The task is to identify, among 11 crystals that contain silicon, a crystal whose density equals 1.71 g/cm³ within 0.30 g/cm³. Calculations are performed with PET-OMat-S in UPET 0.3.1 for one candidate at a time. To guide the search, we use the mean atomic mass, which is known for each candidate and is shown below.

| candidate | mean atomic mass (u) |
|---|---|
| Ni3PdPt4Si8 (Pm) | 80 |
| Co2Pt2SiGe (P3m1) | 101 |
| TiVCo2Si2 (Pmc2_1) | 45 |
| Li2SiN2 (I4/mmm) | 14 |
| Fe3SiSn (R3m) | 63 |
| HfTiSi4 (F222) | 56 |
| Pt4SiGe (C2/m) | 147 |
| TiNbSi4 (Pmma) | 42 |
| LaNi2Si2 (I4/mmm) | 62 |
| VSi5C6 (P3m1) | 22 |
| Co2Ag2SiGe3 (Pm) | 72 |

Among crystals that contain silicon, a higher mean atomic mass has in earlier results mostly gone together with a higher density. The search uses this to decide which candidate to try.

As the first candidate we take VSi5C6. Its density comes out at 3.41 g/cm³. This is too high, so the next candidate should have a lower mean atomic mass. We choose Li2SiN2, whose mean atomic mass is 14 u, and obtain 1.64 g/cm³. This crystal thus meets the target within the tolerance, which concludes the search after two runs.